Among 14 films that contain lithium, the aim is an ionisation energy of 5.121 eV (tolerance 0.200 eV). Candidates are calculated one by one using HSE06 in VASP. Prior relaxation of the structures used PBEsol. The candidates and their band gap, as obtained in earlier calculations, are:

| candidate | crystal structure | film | band gap (eV) |
|---|---|---|---|
| LiMgN(101) | – | 12 Å, Li at the surface | 2.119 |
| KLi3Mg4N4(101) | – | 12 Å, K at the surface | 0.430 |
| Li3Mg4AgN4(101) | – | 12 Å, Ag at the surface | 0.997 |
| LiAlO2(001) | P4_12_12 | 14.1 Å | 5.538 |
| NaLiCl2(110) | P4/mmm | 10.7 Å | 6.592 |
| Li2Se(111) | antifluorite | 13.7 Å | 4.024 |
| Li3Bi(0001) | P6_3/mmc | 4.2 Å | 1.340 |
| LiInTe2(11-20) | P3m1 | 11.3 Å | 1.709 |
| Li9CuO5(311) | – | 14 Å, Cu at the surface | 3.043 |
| LiAlH4(110) | P-43m | 11.3 Å | 4.965 |
| NaLi5P2(11-20) | P3m1 | 4.3 Å | 1.198 |
| LiGaO2(100) | Pna2_1 | 5.4 Å | 5.045 |
| LiScTe2(11-20) | R3m | 9.2 Å | 1.549 |
| Li2BrCl(11-20) | P3m1 | 8.0 Å | 6.532 |

The choice of the next candidate follows a trend seen in earlier results for films that contain lithium: a larger band gap mostly accompanies a higher ionisation energy.

First, NaLi5P2(11-20) is calculated, yielding 3.191 eV. Since the value lies below the target, we choose Li9CuO5(311), a crystal with a larger band gap (3.043 eV). It returns 4.062 eV. From a straight line through the latest two points, the target corresponds to a band gap of about 5.286 eV. We calculate LiGaO2(100) (5.045 eV), the closest match, and obtain 7.129 eV. Drawing a straight line through the last two results suggests a band gap near 3.734 eV. The nearest remaining candidate is Li2Se(111) (4.024 eV), giving 5.178 eV. This is the crystal sought, and the search ends after four runs.